This study seeks the share of Si replaced by Bi that brings the lattice parameter a of Si (Ia-3) to 6.751 Å, within 0.006 Å, by means of optPBE-vdW calculations with VASP 6.6.1. The set of settings at which runs were possible comprises 0, 1.56, 3.12 and 6.25 % and no others.

We begin at 1.56 %, which gives 6.730 Å. This value is too low, and since a single run does not indicate the direction of change, a second run is made at 3.12 %. It gives 6.753 Å. This falls within the tolerance, and the search is accordingly concluded. From the interpolated results, exactly 6.751 Å corresponds to a setting of about 2.98 %.